Using GPAW with WC, runs at several values of the biaxial strain in the (0001) plane are made until the minimum direct gap of AlGaIn2O6 (P-6m2) is within 0.01 eV of 2.25 eV. All calculations start from structures that had already been relaxed with PBEsol. Runs are available only at the following settings: -2.25, -1.5, -0.75 and 0 %.

Starting at 0 %, the calculation gives 2.13 eV. Since the first value, taken at one end of the available settings, was too low, the remaining candidates all lie on a single side. Next comes −1.5 %, and it gives 2.25 eV. This is close enough to 2.25 eV, so no further runs are needed.